Lattice parameter a of Mo2TeS3 (single layer) as a function of share of S replaced by Se

For Mo2TeS3 (single layer), the question is which share of S replaced by Se gives a lattice parameter a of 3.21 Å within 0.01 Å. Each run is an LDA calculation in VASP 6.6.1. Calculations are available only at 0, 16.7, 66.7, 83.3 and 100 %.

Starting at 83.3 %, the run gives 3.29 Å. The value is above the target. With one point the direction is unknown, so the next run is at 16.7 %, giving 3.23 Å. Continuing in the same direction, the run at 0 % gives 3.21 Å. With this run the target of 3.21 Å is reached within the tolerance, after three runs in all.